### Locating the target formation energy in a screen of crystals that contain niobium

The task is to find, among 12 crystals that contain niobium, one with a formation energy of -2.64 eV/atom within 0.10 eV/atom. The formation energy is calculated with PBEsol in Quantum ESPRESSO 7.5, candidate by candidate. For each candidate, the mean nearest-neighbour distance from earlier calculations is listed below.

| candidate | structure | mean nearest-neighbour distance (Å) |
|---|---|---|
| NbCrGe | P-62m | 2.499 |
| NbW7 | P-4m2 | 2.596 |
| ScNbSi2O8 | I-4m2 | 1.702 |
| Ta5NbC6 | Pmmm | 2.215 |
| NbVMo2O8 | P2/m | 1.956 |
| Hf3Ti2Nb2C7 | Imm2 | 2.213 |
| Nb2O5 | Pmmn | 1.861 |
| LaNbO4 | P-4m2 | 2.152 |
| CaLiHfNbO6 | F-43m | 2.144 |
| Ta5NbC3N3 | Amm2 | 2.098 |
| Zr4Nb2C3N3 | P-3m1 | 2.256 |
| NbV2CN2 | Pm | 1.956 |

The choice is guided by earlier results for crystals that contain niobium: there, a larger mean nearest-neighbour distance mostly means a higher formation energy.

Run 1, NbVMo2O8: -2.24 eV/atom. Since the value is too high, we pick Nb2O5, whose mean nearest-neighbour distance is smaller at 1.861 Å. The result is -2.71 eV/atom. This crystal is therefore the one looked for. Search complete after two runs.